Among 14 crystals of two elements, one with a minimum direct gap of 6.2 eV, within 0.2 eV, is to be found. Candidates are calculated one by one with RPBE in GPAW. The atomic positions and cell shapes come from an earlier relaxation with PBEsol. To guide the search, we use the mean atomic mass of each candidate, which is already available:

```
candidate    structure  mean atomic mass (u)
GeO2          I4_1/amd                  34.9
SiO2            P3_221                  20.0
SiC        zinc blende                  20.0
In2O3             Ia-3                  55.5
Rb2Se3          Cmc2_1                  81.6
Sc2O3             Ia-3                  27.6
TiO2            P6_222                  26.6
Y2O3              R-3c                  45.2
AlN           P6_3/mmc                  20.5
HfO2          P4_2/mnm                  70.2
Ga2Se3          P6_122                  75.3
GaP        zinc blende                  50.3
Si2Sn         I4_1/amd                  58.3
Ta2O5             Cmmm                  63.1
```

Since earlier results for crystals of two elements show the minimum direct gap mostly falling as the mean atomic mass rises, we choose candidates with this in mind.

Our first choice is Ta2O5, which gives 2.9 eV. Too low. We therefore choose AlN, whose mean atomic mass is lower (20.5 u), and find 3.5 eV. The value falls short, which points to a crystal with a lower mean atomic mass. For SiO2 (mean atomic mass 20.0 u) the calculation yields 6.2 eV. The result fits the target of 6.2 eV, so this is the crystal we wanted. In all, the search took three runs.